At which pressure does the minimum optical phonon frequency of GaAl3N4 (Pm-3m) reach 226.94 cm⁻¹, within 1.00 cm⁻¹? This is answered by calculations with revPBE in VASP. Runs can be carried out at 0, 4, 8 and 16 GPa, and at no other setting.

We begin at 4 GPa, which yields 221.70 cm⁻¹. This is too low. One run does not show which direction to take, so a second run is made at 16 GPa, giving 236.27 cm⁻¹. The last two results, joined by a straight line, meet the target at about 8.3 GPa. At 8 GPa, the available setting closest to this, the result is 226.42 cm⁻¹. The result lies within the tolerance of the target value, and the search stops after three runs.